# Searching crystals that contain bismuth for a target maximum zone-centre phonon frequency without LO shift

Below, 16 crystals that contain bismuth are examined one at a time until one has a maximum zone-centre phonon frequency without LO shift within 20 cm⁻¹ of 489 cm⁻¹. Each maximum zone-centre phonon frequency without LO shift is calculated with PET-OMat-S in UPET 0.3.1.

The table below lists the mean nearest-neighbour distance of each candidate, taken from earlier calculations.

```
candidate,structure,mean nearest-neighbour distance (Å)
InBi,P4/nmm,3.1698
In4BiSb2P,Pmm2,2.7939
In3TlBi2Sb2,Cm,2.9064
Lu3PdPt2Bi3,Imm2,2.8662
CsBiP2Se6,P2_1,2.4169
CaCuBi,P6_3mc,2.8692
Co3Cu3Bi2,Amm2,2.5461
LaScBi2O6,R3,2.2166
LiSnBi,half-Heusler,3.1607
Na2Bi2SeS3,Imm2,2.8357
Cd3BiAs2N,P-6m2,2.4928
Si3Bi4,P-43m,2.7541
GaPb2BiO6,P4/mmm,2.1720
SrTiNi2Bi2,R3m,2.6195
NiSnBi2O8,C2/m,1.9469
TlBiS2,R-3m,2.9519
```

In earlier results for crystals that contain bismuth, the maximum zone-centre phonon frequency without LO shift was mostly lower when the mean nearest-neighbour distance was larger. The next candidate is chosen with this in mind.

For the first candidate, CaCuBi, the maximum zone-centre phonon frequency without LO shift comes out as 207 cm⁻¹. The value lies below the target. The next candidate, CsBiP2Se6, has a smaller mean nearest-neighbour distance of 2.4169 Å and yields 486 cm⁻¹. This is the crystal we were looking for, and the search ends here.